Finding a wanted ionisation energy among films that contain oxygen

Among 12 films that contain oxygen, one is sought whose ionisation energy equals 6.47 eV within 0.10 eV. Each candidate is calculated in turn with PBE+D3(BJ) in CP2K. All structures had first been relaxed using PBE, and these calculations start from the relaxed geometries.

Values of the band gap for the candidates are known from earlier calculations and are collected below.

\begin{tabular}{lrrr}
\hline
candidate & crystal structure & film & band gap (eV) \\
\hline
Na6HgPb2O6(110) & – & 7 Å, Pb at the surface & 1.395 \\
AlGaO3(11-20) & R-3 & 4.9 Å & 1.944 \\
GaInO3(0001) & R-3 & 19.1 Å & 1.499 \\
Mg2ZnO3(010) & C2/m & 13.6 Å & 1.530 \\
MgZnO2(11-20) & P3m1 & 6.6 Å & 2.221 \\
Ga2O3(100) & C2/m & 18.2 Å & 1.938 \\
KBrO3(11-20) & R3m & 6.0 Å & 4.576 \\
MgGeO3(001) & C2/c & 10.3 Å & 1.984 \\
Mg3Zn2O5(010) & Immm & 4.3 Å & 2.272 \\
Cs2O(11-20) & R-3m & 12.8 Å & 0.558 \\
Lu2O3(0001) & P-3m1 & 11.5 Å & 3.687 \\
Mg3ZnO4(010) & C2/m & 4.5 Å & 0.470 \\
\hline
\end{tabular}

Earlier results for films that contain oxygen indicate that the band gap and the ionisation energy mostly rise together. Candidates with a larger band gap are therefore expected to have a higher ionisation energy.

The calculation for Cs2O(11-20), the first candidate, gives 2.03 eV. The value falls short of the target. The next choice is Lu2O3(0001), which has a larger band gap of 3.687 eV, and the calculation gives 6.48 eV. This crystal meets the target of 6.47 eV within the tolerance, and the search ends after two runs.